## Density of WP (WC type) as a function of biaxial strain in the (0001) plane, and where it meets the target

Using PET-OMat-S in UPET, I looked for the biaxial strain in the (0001) plane that brings the density of WP (WC type) to 12.50 g/cm³, to within 0.05 g/cm³. I should say that runs are possible at -3, -1.5, 0, +1.5 and +3 % and at nothing in between.

At 0 %, the first calculation gave 12.21 g/cm³. The value so far is too low. Since stretching a crystal usually lowers its density, the next setting belongs on the side that corrects this, so I tried -3 %, which gives 12.70 g/cm³. A linear estimate from the last two runs gives about -1.8 %. The next run was therefore at -1.5 %, the nearest available setting, with a result of 12.47 g/cm³. This result is close enough to 12.50 g/cm³, so no further runs are needed. The search took three runs in total.